**Target ionisation energy among films that contain germanium**

The question is which of 9 films that contain germanium has an ionisation energy of 4.4 eV, within 0.1 eV. The ionisation energy is calculated for one candidate at a time with PBEsol in GPAW. For reference, mean nearest-neighbour distance is listed below for all candidates, taken from calculations made earlier.

| candidate | crystal structure | film | mean nearest-neighbour distance (Å) |
|---|---|---|---|
| ScAuGe(11-20) | P6_3mc | 8.6 Å | 2.605 |
| Ge4SnTe5(010) | Cm | 6.3 Å | 2.703 |
| GeSnTeSe(010) | Cm | 4.2 Å | 2.689 |
| NaGeNO(100) | Pca2_1 | 8.4 Å | 1.888 |
| GeTe(001) | rock salt | 8.5 Å | 2.767 |
| MgGeO3(0001) | R-3 | 9.2 Å | 1.903 |
| SnGeSiC(11-20) | R3m | 3.7 Å | 2.008 |
| Si2GeC(010) | Cm | 3.5 Å | 1.938 |
| Si2Ge2SnC(11-20) | P3m1 | 3.8 Å | 2.129 |

Earlier results for films that contain germanium show that those with a larger mean nearest-neighbour distance mostly have a lower ionisation energy. This was used to guide the choice of candidates. For GeSnTeSe(010), the first candidate, an ionisation energy of 4.6 eV is calculated. The value lies above the target, and a candidate with a larger mean nearest-neighbour distance is taken: GeTe(001) (2.767 Å), which gives 4.4 eV. 4.4 eV is calculated for GeTe(001), so the target is met.